## Finding the biaxial strain in the (010) plane that gives AlGa3O6 (Cm) a chosen band gap

The biaxial strain in the (010) plane is adjusted until the band gap of AlGa3O6 (Cm) lies within 0.01 eV of 2.80 eV. Each run uses revPBE as implemented in GPAW. Each crystal structure had first been relaxed using PBEsol. The available runs cover the settings -1.5, -1, -0.5 and 0 %. No other setting can be run.

Starting at 0 %, the calculation returns 2.68 eV.

The first run was made at an extreme setting. Its result was too low. This left only the settings on one side as candidates. The next choice was -0.5 %, which gave 2.74 eV.

A linear estimate from the last two results points to about -1.00 %. The run at -1 %, the closest available setting, gives 2.80 eV.

This value is within the tolerance. The search ends after three runs.